Which pressure yields the wanted mean nearest-neighbour distance for Ni11Ge2Te4 (P4mm)

Task: find the pressure at which the mean nearest-neighbour distance of Ni11Ge2Te4 (P4mm) reaches 2.5295 Å, within 0.0020 Å. Calculations with rVV10 in the unnamed plane-wave code answer this. The available settings are 0, 2, 4 and 8 GPa, and nothing in between can be run.

The first run, at 2 GPa, gives 2.5219 Å. Because pressure usually brings the atoms closer together, a value that is too low calls for a move toward 0 GPa. There the result is 2.5305 Å. Close enough to 2.5295 Å. The search stops after two runs. Exactly 2.5295 Å lies at about 0.23 GPa, interpolating between runs.